Finding the biaxial strain in the (100) plane that sets the density of ZnSnO3 (C2/m)

For ZnSnO3 (C2/m) we seek the biaxial strain in the (100) plane that brings its density to 5.989 g/cm³, allowing a tolerance of 0.006 g/cm³. The calculations are run with PBE in VASP. Only the settings -0.8, 0, +0.8 and +1.6 % can be computed. Intermediate values are not available.

We begin at 0 % and obtain 6.027 g/cm³. As the current value is too high and stretching a crystal usually lowers its density, the search moves to +0.8 %. This gives 5.986 g/cm³. The value is now close enough to 5.989 g/cm³, and no further runs are needed.